Which strain along [100] under uniaxial stress puts the volume per atom of Ni3Cu5Pt2 (C2/m) at 12.217 Å³, within 0.010 Å³? Calculations with PET-OMat-S in UPET 0.3.1 settle it. Runs are only available at -3, -1.5, 0, +1.5 and +3 %.

Starting at 0 %: 12.289 Å³. Since stretching a crystal usually gives it more volume and the value so far is too high, -3 % is the next setting to try. It gives 12.159 Å³. Drawing a straight line through the last two results gives about -1.7 %. At -1.5 %, the closest setting, the result is 12.221 Å³. That is close enough, so the search stops after three runs.